The aim is to find the biaxial strain in the (001) plane at which the density of InAlN2 (Pmc2_1) equals 5.326 g/cm³ to within 0.009 g/cm³. I use PBE calculations carried out with Quantum ESPRESSO. Calculations were feasible at 0, +0.8, +1.6 and +2.4 % and at no other setting.

My first run, at 0 %, gives 5.391 g/cm³. At this point my result was too high. It is known that stretching a crystal usually lowers its density, so the next setting I chose was +1.6 %, and it yielded 5.272 g/cm³. A straight line through the last two runs reaches the target at about +0.87 %. The nearest available setting is +0.8 %, which gives 5.331 g/cm³. I reach the target at +0.8 % with 5.331 g/cm³, after three runs in total.